### Using the biaxial strain in the (11-20) plane to reach a given volume per atom for SiC (wurtzite)

We look for the biaxial strain in the (11-20) plane that brings the volume per atom of SiC (wurtzite) to 10.50 Å³, with a tolerance of 0.03 Å³, using MEAM calculations in LAMMPS 22 Jul 2025. The set of available settings is limited to -2, -1, 0, +1 and +2 %.

Starting at -1 %, we obtain 10.19 Å³. The value so far is too low. Since stretching a crystal usually gives it more volume, the next setting should be +1 %, which gives 10.51 Å³. The target of 10.50 Å³ is met within the tolerance, and the search ends here.